**Biaxial strain in the (0001) plane as a means of setting the volume per atom of MgZn2O3 (P3m1)**

This study identifies, by calculation, the biaxial strain in the (0001) plane required for the volume per atom of MgZn2O3 (P3m1) to equal 12.085 Å³ within 0.020 Å³. All runs use PET-OMAD-S as implemented in UPET 0.3.1. The settings considered here are limited to -1.5, 0, +1.5 and +3 %.

Starting at +1.5 %, we obtain 11.992 Å³.

The present value is too low. Because stretching a crystal usually gives it more volume, the appropriate next setting is +3 %, and this yields 12.083 Å³. The result agrees with 12.085 Å³ to within the tolerance, so the search ends here, after two runs in total.